**Search for a target longitudinal speed of sound among crystals of four elements**

Among 11 crystals of four elements, one with a longitudinal speed of sound of 7.3 km/s within 0.2 km/s is sought. Candidates are calculated one after another using r2SCAN in the unnamed plane-wave code. Already known for all candidates is the mean atomic mass, shown in the table below.

| candidate | mean atomic mass (u) |
|---|---|
| Al3GaIn2As6 (P3m1) | 69 |
| Al3GaIn2Sb6 (P3m1) | 93 |
| MgZr2IN3 (P4/mmm) | 54 |
| Ti2GeSnO8 (Immm) | 35 |
| HfTi2CN2 (I4/mmm) | 52 |
| HfTi3Al2C2 (P3m1) | 50 |
| CdCu2SnTe4 (Aem2) | 109 |
| TiNiWMo (F-43m) | 97 |
| CaMgTi2P4 (P4/mmm) | 36 |
| CsRbSnCl6 (F-43m) | 61 |
| ScZnAlO4 (Imma) | 29 |

Among crystals of four elements, a higher mean atomic mass has in earlier results mostly gone together with a lower longitudinal speed of sound, and the selection follows this relation.

Calculated first, Al3GaIn2As6 has a longitudinal speed of sound of 5.0 km/s. The value lies below the target. The search therefore moves to Ti2GeSnO8, with a lower mean atomic mass of 35 u, and obtains 8.3 km/s. Following a straight line through the two most recent results leads to a mean atomic mass near 45 u. The next candidate is therefore HfTi3Al2C2, at 50 u, giving 7.3 km/s. This crystal thus meets the target of 7.3 km/s within the tolerance and ends the search after three runs.